**Selection of a crystal by maximum zone-centre phonon frequency without LO shift from crystals that contain molybdenum**

Which of 11 crystals that contain molybdenum has a maximum zone-centre phonon frequency without LO shift of 871 cm⁻¹, within 20 cm⁻¹? We calculated the maximum zone-centre phonon frequency without LO shift with PET-MAD-S 1.6 in UPET, one candidate at a time. For all candidates, the mean atomic mass is known in advance, as listed below.

```
candidate,structure,mean atomic mass (u)
WMo2N3,P-3m1,69.6
Hf2Ti3Mo3N8,Pm,56.3
Ti3Mo5N8,Pmm2,46.0
Ti4Mo2CN,P-3m1,51.2
Al5AgWMo,P4/mmm,65.3
ZnMoO4,I4_1/a,37.6
WMo2,I4/mmm,125.2
NbMo,CsCl type,94.4
Ti2TaMo3,P4/mmm,94.1
Hf2Mo2C3,R3m,83.6
TiMoC,P31m,51.9
```

For crystals that contain molybdenum, earlier results indicate that the maximum zone-centre phonon frequency without LO shift is mostly lower where the mean atomic mass is higher. The search made use of this relation.

1. For Ti2TaMo3, the first candidate, the calculation yields 268 cm⁻¹.
2. With the value below the target, the search moved to ZnMoO4, a crystal with a lower mean atomic mass (37.6 u), which gives 863 cm⁻¹.

With 863 cm⁻¹, ZnMoO4 meets the target of 871 cm⁻¹ after two runs.